Searching crystals that contain tellurium for a chosen maximum zone-centre phonon frequency without LO shift

Question: which of 8 crystals that contain tellurium has a maximum zone-centre phonon frequency without LO shift of 436 cm⁻¹, within 10 cm⁻¹? We calculate the maximum zone-centre phonon frequency without LO shift one candidate at a time, using PET-OMAD-S+D3(BJ) in UPET 0.3.1.

Earlier calculations cover the mean nearest-neighbour distance of each candidate. The values are collected in this table.

| candidate | structure | mean nearest-neighbour distance (Å) |
|---|---|---|
| GaBiTeO6 | P312 | 2.0235 |
| Mo4Te3Se2S3 | Pm | 2.4748 |
| ZrSiTe | P4/nmm | 2.7550 |
| Zn5CdTe3Se3 | P3m1 | 2.4939 |
| MgZn5Te3Se3 | P3m1 | 2.4881 |
| Cd2TeSe | P-4m2 | 2.6601 |
| BiSbTe2Se | R3m | 2.9804 |
| W2Mo2TeSe7 | Pm | 2.5216 |

Earlier results for crystals that contain tellurium show a trend. Those with a larger mean nearest-neighbour distance mostly have a lower maximum zone-centre phonon frequency without LO shift. We use this to guide the choice. The first candidate is BiSbTe2Se. Its maximum zone-centre phonon frequency without LO shift comes out as 170 cm⁻¹. Below target. The next choice is W2Mo2TeSe7, with a smaller mean nearest-neighbour distance of 2.5216 Å. Its result is 354 cm⁻¹. Too low. We move to a smaller mean nearest-neighbour distance and try Mo4Te3Se2S3 (2.4748 Å). The result is 405 cm⁻¹. This is too low. So we pick a crystal with a smaller mean nearest-neighbour distance: GaBiTeO6, at 2.0235 Å. It gives 682 cm⁻¹. After four runs, the search ends without a match. The results point to a mean nearest-neighbour distance between 2.0235 Å and 2.4748 Å for the wanted crystal. No candidate left to try has a mean nearest-neighbour distance in that window. The nearest value came from Mo4Te3Se2S3, with 405 cm⁻¹.